We sought the strain along [001] under uniaxial stress at which the density of KLaHf2O6 (I-42m) reaches 7.737 g/cm³, within 0.007 g/cm³, using PBEsol calculations in the unnamed code. Only the settings -1.5, 0, +1.5 and +3 % are accessible in the present set of runs.

A first calculation at 0 % results in 7.783 g/cm³. At this stage the result was too high. It is known that stretching a crystal usually lowers its density, so +1.5 % was chosen next, giving 7.734 g/cm³. Since this result is within the tolerance, no further runs were needed. In total, the search took two runs.